This search asks which share of Sb replaced by As gives AlGa4Sb5 (Imm2) a formation energy of -0.2382 eV/atom, within 0.0100 eV/atom. The calculations are done with PBE in GPAW. Runs can be done at 0, 40, 60, 80 and 100 %, but not at any setting in between or beyond.

We start at 0 % and get -0.1730 eV/atom. Starting at one end of the range gave a value above what we want. From here the search can only go one way, so we try 60 %. The result is -0.2761 eV/atom.

From a straight line through the two latest results, the target should be reached at about 38 %. Running at 40 %, the nearest option, gives -0.2365 eV/atom. That meets the target of -0.2382 eV/atom. The search is complete after three runs.

Here is the full list of runs, kept in the order in which we made them.

```
share replaced (%)  formation energy (eV/atom)
0                                      -0.1730
60                                     -0.2761
40                                     -0.2365
```